Calculations with PBEsol in the unnamed plane-wave code serve to establish the pressure at which TiSi2 (Cmcm) attains a density of 5.44 g/cm³, within 0.10 g/cm³. The available runs are restricted to the settings -2, -1, 0, 0.3, 0.7, 1.5, 3, 5, 7, 7.5, 10, 15, 30, 50 and 100 GPa.

A first calculation at 0 GPa gives 4.14 g/cm³. It is known that pressure raises the density. With the present value too low, the appropriate next setting is 0.3 GPa, and it gives 4.15 g/cm³. Drawing a straight line through the two most recent results gives about 39.00 GPa for the target. The run at 30 GPa, the nearest available setting, gives 4.84 g/cm³.

From the last two runs, a linear estimate puts the target at approximately 55.83 GPa. The next run is therefore at 50 GPa, the nearest setting available, and gives 5.19 g/cm³. The last step brought the result closer without reaching the target. A further step to 100 GPa gives 5.88 g/cm³. Neither 50 GPa nor 100 GPa, which are neighbours among the available settings, gives a result within the tolerance, although the target of 5.44 g/cm³ lies between them. The nearest is 50 GPa with 5.19 g/cm³. Interpolating linearly, the target would be reached at about 68.12 GPa.